**A search among crystals of space group C2/m for a chosen formation energy**

The question was which of 14 crystals of space group C2/m had a formation energy of -1.66 eV/atom, within 0.10 eV/atom. The formation energy was calculated with SevenNet-l3i5 in SevenNet, one candidate at a time. Previous calculations supplied the mean nearest-neighbour distance of all candidates, which are set out in the following table.

| candidate | mean nearest-neighbour distance (Å) |
|---|---|
| Ga4GeS8 | 2.3068 |
| Lu2C2O7 | 1.5334 |
| Nb2VN3 | 2.0786 |
| LaAl2Cu3O6 | 1.9180 |
| Cr3Mo4N7 | 2.0349 |
| Li2MgGeO4 | 1.9844 |
| Co2Ru | 2.4998 |
| ZrSi3O8 | 1.8238 |
| Zr6CN5 | 2.3049 |
| MgZnO2 | 2.1364 |
| Hf2In2O7 | 2.0044 |
| Ni5Pt | 2.4897 |
| HfTi4N5 | 2.1112 |
| Cd5SeS4 | 2.7149 |

For crystals of space group C2/m, earlier work had found that the formation energy tended to be higher when the mean nearest-neighbour distance was larger. This served as a guide in choosing candidates.

A first calculation, for Lu2C2O7, gave a formation energy of -2.22 eV/atom. This was too low, so a crystal with a larger mean nearest-neighbour distance was taken next: ZrSi3O8, whose mean nearest-neighbour distance was 1.8238 Å. It gave -2.63 eV/atom. The result for ZrSi3O8 moved away from the target, against the rule of thumb, so the mean nearest-neighbour distance was not all that counted. The search went on. As the value was below the target, HfTi4N5 was calculated next, having a larger mean nearest-neighbour distance, 2.1112 Å. It gave -1.77 eV/atom. A linear estimate from the last two results placed the target near a mean nearest-neighbour distance of 2.1480 Å. The closest remaining candidate was MgZnO2, with 2.1364 Å, which gave -2.00 eV/atom. Contrary to the rule of thumb, MgZnO2 gave a value further from the target. The mean nearest-neighbour distance was thus not the only factor, and the search continued. As the value was below the target, Zr6CN5 was calculated next, having a larger mean nearest-neighbour distance, 2.3049 Å. It gave -1.61 eV/atom. With this, the crystal in question had been found, and the search concluded.